**A target bulk modulus among crystals that contain zirconium**

Which of 10 crystals that contain zirconium reaches a bulk modulus of 125.55 GPa, within 7.00 GPa? To answer this, the bulk modulus is computed with PW91 in SIESTA for one candidate at a time.

Earlier calculations already provide the volume per atom for every candidate, and these values are collected in the following table.

| candidate | structure | volume per atom (Å³) |
|---|---|---|
| ZrN | rock salt | 12.2 |
| ZrSi | rock salt | 19.8 |
| PbZrO3 | cubic perovskite | 14.6 |
| Li4ZrTi3 | I4mm | 19.1 |
| ZrAs | rock salt | 20.7 |
| Ba2ZrHfO6 | P4/mmm | 15.0 |
| CsRbZrF6 | P3m1 | 18.7 |
| ZrGeO4 | Cmmm | 11.6 |
| ZrCu | CsCl type | 17.3 |
| Li4Zr3Ti | I4mm | 20.8 |

Since, among crystals that contain zirconium, the bulk modulus has mostly been lower where the volume per atom is larger, the workflow takes this into account when choosing the next candidate.

The first calculation, for CsRbZrF6, yields 29.55 GPa.

Since the result lies below the target, a crystal with a smaller volume per atom is taken next: PbZrO3, at 14.6 Å³, which gives 157.54 GPa.

From the last two points, a linear estimate suggests a volume per atom of roughly 15.6 Å³. The candidate nearest to this is Ba2ZrHfO6, with 15.0 Å³, and its result is 153.89 GPa.

This is too high, so the next candidate should have a larger volume per atom. The choice is ZrCu, whose volume per atom is 17.3 Å³, and it gives 127.05 GPa.

The result matches the target of 125.55 GPa within the tolerance, so the search stops with this crystal.